Screening crystals of space group Cmc2_1 by band gap

Which of 10 crystals of space group Cmc2_1 attains a band gap of 0.4 eV, within a tolerance of 0.1 eV? Candidates are calculated in turn, at the LDA level in CP2K. All structures had been relaxed beforehand at the r2SCAN level. For each candidate, the mean atomic mass is available beforehand, as shown below.

```
candidate  mean atomic mass (u)
Al4CO4                    20.44
MoAsP                     67.28
Zn2CdS3                   56.56
Ag5SbS4                   78.94
Ca3Mn2O7                  28.51
Ga2BP3                    40.53
Ag5PS4                    69.86
La2Ti2O7                  44.14
La2TiGeO7                 46.39
Ga2InP3                   57.86
```

Which candidate to try is decided with reference to crystals of space group Cmc2_1, for which earlier work shows that a higher mean atomic mass is mostly accompanied by a smaller band gap.

We begin with Ag5PS4, which gives 0.6 eV. To lower the result, a candidate with a higher mean atomic mass is needed, and Ag5SbS4 (78.94 u) is calculated next, giving 0.5 eV. This is the crystal that was sought, and the search ends after two runs.